# Search for the biaxial strain in the (001) plane that sets the density of CoPd3Si3Ge (Pm)

Using PBEsol in Quantum ESPRESSO, runs at several settings of the biaxial strain in the (001) plane are made until the density of CoPd3Si3Ge (Pm) lies within 0.010 g/cm³ of 7.823 g/cm³. The available settings are limited to -1, 0, +1 and +2 %.

We start at 0 %, which gives 7.904 g/cm³. It is known that stretching a crystal usually lowers its density. With the value so far too high, the search moves to +2 %, which yields 7.756 g/cm³. A straight line through the two latest runs meets the target at roughly +1.1 %. The next run is therefore at +1 %, the nearest available setting, giving 7.830 g/cm³. With this result inside the tolerance, the search is complete after three runs.

Each run described above appears in the table below, in the order in which it was made.

```
strain (%)	density (g/cm³)
0	7.904
2	7.756
1	7.830
```